The question for GaInN2 (P-4m2) is at which strain along [100] under uniaxial stress its volume per atom reaches 13.180 Å³, within 0.010 Å³. We are answering it with PBEsol calculations in VASP. We can carry out the calculations at -2, -1, 0, +1 and +2 %, and at no other settings.

We started at 0 % and got 13.309 Å³.

Our current value is too high, and stretching a crystal usually gives it more volume. That tells us which side to search, so the next setting was −2 %, giving 13.186 Å³.

This is close enough to the target of 13.180 Å³, and we stop after two runs.